The strain along [1-100] under uniaxial stress at which YScO3 (P3m1) attains a chosen volume per atom

Here the question is at which strain along [1-100] under uniaxial stress the volume per atom of YScO3 (P3m1) comes to 12.186 Å³ (within 0.005 Å³). Calculations with PBEsol in Quantum ESPRESSO provide the answer. Runs are available at -3, -2, -1 and 0 % and at no other settings.

Beginning at −1 %, we find 12.101 Å³. This is too low, and a single run does not tell us which way to go, so we made a second run at −3 %. It gives 12.183 Å³. The value 12.183 Å³ at −3 % is close enough to 12.186 Å³, which completes the search in two runs.